Which of 15 crystals that contain niobium has a formation energy of -0.9418 eV/atom, within 0.1000 eV/atom? Candidates are calculated one at a time, using r2SCAN in VASP.

Each candidate's mean atomic mass is listed below. No calculation is needed for it.

| candidate | structure | mean atomic mass (u) |
|---|---|---|
| Nb6PtRh | P4/mmm | 107 |
| TaNbN2 | Pmmn | 75 |
| BaSrHfNbO6 | F-43m | 59 |
| Nb3W2Mo2 | Fmm2 | 120 |
| BaSrScNbO6 | R3 | 46 |
| TiNbC | P3m1 | 51 |
| Nb4As3C | P3m1 | 76 |
| TaNbAg2O6 | C2 | 59 |
| Hf2TaNbN4 | P-6m2 | 86 |
| TiNbW2O8 | Pmmm | 53 |
| Ta4Nb2CN2 | C2 | 106 |
| TiNbC2 | Imma | 41 |
| TaNb2Sb | Ama2 | 122 |
| NbBO4 | I4_1/amd | 28 |
| CsKNb2O6 | P4/mmm | 45 |

The choice is guided by earlier results for crystals that contain niobium. There, a higher mean atomic mass usually means a higher formation energy. The first candidate is Nb3W2Mo2. Its formation energy comes out at -0.0304 eV/atom. Too high. Ta4Nb2CN2, with a lower mean atomic mass of 106 u, comes next. It yields -0.9282 eV/atom. The result matches -0.9418 eV/atom. This crystal is the answer.